For CaMgF4 (Cmc2_1), the band gap should reach 7.269 eV, within 0.040 eV. The pressure needed is found with RPBE in Quantum ESPRESSO 7.5. Before these calculations, all structures had been relaxed with PBE. The choice is limited to 0, 4, 8 and 16 GPa, since runs are possible only there.

A first run at 0 GPa yields 6.991 eV. Too low at the end of the range: the first run leaves only one side to search. Running 8 GPa next gives 7.446 eV. A linear estimate from the last two runs puts the target near 4.9 GPa. The closest available setting is 4 GPa, which gives 7.255 eV. The search therefore ends, since the result is within the tolerance.